This search concerned the pressure needed for CaMg2Bi2 (P-3m1) to reach an elastic constant C13 of 31.85 GPa, within 1.00 GPa. The elastic constant C13 was calculated with PBEsol, using VASP. Runs could be performed only at 0, 1, 2 and 4 GPa.

At 1 GPa, the first run gave 25.16 GPa. Too low a value had been obtained, and with only one run the direction was unclear. At 4 GPa, the second run gave 35.67 GPa. Drawing a straight line through the last two results placed the target near 2.9 GPa. The closest setting available was 2 GPa, and it gave 28.54 GPa. Although the target of 31.85 GPa fell between the results for the neighbouring settings 2 GPa and 4 GPa, both missed it by more than the tolerance. The best of them was 2 GPa, which gave 28.54 GPa. A linear estimate put the target at about 2.9 GPa.

The complete sequence of runs is summarised in the table that follows.

| pressure (GPa) | C13 (GPa) |
|---|---|
| 1 | 25.16 |
| 4 | 35.67 |
| 2 | 28.54 |